We want the mean nearest-neighbour distance of GePb5C4 (R3m) to be 2.3431 Å, within 0.0010 Å, and vary the pressure to get there. The calculations use MACE-MPA-0 in MACE. The calculations are limited to 0, 0.5, 1, 1.5 and 2 GPa, and no other settings are possible.

At 1 GPa the result is 2.3410 Å.

So far the result is too low. From physics we know that pressure usually brings the atoms closer together. Following that, the next run is at 0.5 GPa, which gives 2.3458 Å.

No available setting meets the tolerance. The target 2.3431 Å falls between the results of the neighbouring settings 0.5 GPa and 1 GPa. Of these, 1 GPa comes closest, at 2.3410 Å. Drawing a straight line between the two results, the target would be reached at about 0.78 GPa.